## Search for a target density among crystals of space group P4/mmm

The question was which of 8 crystals of space group P4/mmm had a density of 5.728 g/cm³, within 0.100 g/cm³. I calculated the density for one candidate at a time with AM05+U in VASP. The mean atomic mass of each candidate was already known and is listed below.

```
candidate  mean atomic mass (u)
Ca2ZrTiO6                  31.5
Ca2TiSnO6                  34.3
Mg2ZrTiO6                  28.4
TiGe2SnO6                  40.8
ZrTiPb2O6                  64.9
MgZnO2                     30.4
Ba2TiSnO6                  53.7
Sr2ZrTiO6                  41.0
```

For crystals of space group P4/mmm, a higher mean atomic mass had mostly gone with a higher density in earlier results. I chose candidates with that in mind. The search began with Mg2ZrTiO6, for which I got 3.770 g/cm³. The result was below the target, so the next candidate needed a higher mean atomic mass. I chose Sr2ZrTiO6 (41.0 u), which gave 5.163 g/cm³. That was too low, so I took a crystal with a higher mean atomic mass next: Ba2TiSnO6, with a mean atomic mass of 53.7 u. It gave 6.574 g/cm³. No untried candidate had a mean atomic mass between 41.0 u and 53.7 u, which is where the results and the search rule placed the crystal we were after. I closed the search at that point. The closest value came from Sr2ZrTiO6, at 5.163 g/cm³.